Among 8 crystals of space group Fm-3m, I searched for one with a maximum lasting d-shell moment of 2.43 μB, within 0.03 μB. The calculations used PBEsol+DMFT in w2dynamics 1.1.5 on the bands of Quantum ESPRESSO 7.5, one candidate per run. The crystal structures had been relaxed beforehand with HSE06, a different method from the one used here. DMFT describes the paramagnet at 600 K. Here is the maximum instantaneous d-shell moment of each candidate, taken from earlier calculations.

```
candidate	max. instantaneous moment of a d shell (μB)
Sr2RuBiO6	2.8
Ba2RuBO6	2.6
Sr2ScRuO6	2.6
BaMnF6	3.1
Ba2ScRuO6	2.6
MnZnF6	3.1
Ca2ScRuO6	2.6
RuPb2BiO6	2.7
```

I went by a trend seen in earlier results for crystals of space group Fm-3m. Those with a larger maximum instantaneous d-shell moment mostly have a larger maximum lasting d-shell moment. The first candidate is Sr2RuBiO6. Its maximum lasting d-shell moment comes out as 2.49 μB. That is too high. So the next candidate has a smaller maximum instantaneous d-shell moment: RuPb2BiO6, at 2.7 μB. It gives 2.41 μB. That settles it, after two runs in total.